### Selecting a crystal by its band gap from among crystals of four elements

Among 11 crystals of four elements, one is sought with a band gap of 6.1 eV, within 0.2 eV. Since each band gap must be calculated with HSE06 in VASP, the candidates are taken one by one. The crystal structures had been relaxed with PBEsol before these calculations. The mean atomic mass is already known for each candidate and is listed below.

<table>
<tr><th>candidate</th><th>mean atomic mass (u)</th></tr>
<tr><td>LuCuNCl (P3m1)</td><td>71.99</td></tr>
<tr><td>Y2ScInN4 (C2/m)</td><td>49.20</td></tr>
<tr><td>YScAl2N4 (P2/m)</td><td>30.48</td></tr>
<tr><td>LaH3C3O6 (R3m)</td><td>21.07</td></tr>
<tr><td>GePbSeS (R3m)</td><td>97.72</td></tr>
<tr><td>Sc2WN2O2 (P-6m2)</td><td>47.68</td></tr>
<tr><td>BaRu2PbO6 (P4/nbm)</td><td>64.27</td></tr>
<tr><td>AlGaAg2Te4 (P3m1)</td><td>102.86</td></tr>
<tr><td>LaTaSi2O8 (I-4m2)</td><td>42.00</td></tr>
<tr><td>AlGa2In4As7 (C2)</td><td>82.15</td></tr>
<tr><td>TiRuPb2O6 (P4/mmm)</td><td>65.93</td></tr>
</table>

Earlier results for crystals of four elements show that those with a higher mean atomic mass mostly have a smaller band gap. This guides the choice of the next candidate.

We begin with AlGa2In4As7, which gives 0.9 eV.

This is too low, so a crystal with a lower mean atomic mass is chosen next: LaH3C3O6, with a mean atomic mass of 21.07 u. It gives 6.0 eV.

The result falls within the tolerance, and the search among the crystals stops here after two runs.